Effect of strain along [100] under uniaxial stress on the minimum direct gap of BaZrAg2Te4 (Cmm2)

Calculations with HSE03 in the unnamed code were run to find the strain along [100] under uniaxial stress that brings the minimum direct gap of BaZrAg2Te4 (Cmm2) to 1.93 eV, within 0.01 eV. All calculations use structures relaxed beforehand with PBE. For this search, the permitted settings are 0, +1, +2 and +3 % and no others.

The first run, at 0 %, gives 2.07 eV. Because the opening run already used the outermost setting and came out too high, the search could move in one direction only. The next run used +2 %, with the result 1.97 eV. According to a straight line through the last two runs, about +2.8 % should meet the target. The run at +3 %, the closest setting, gives 1.93 eV. That is close enough to 1.93 eV, so the search stops after three runs.

Listed in the following table are all runs, in the order they were made.

```
strain (%)  minimum direct gap (eV)
0                              2.07
2                              1.97
3                              1.93
```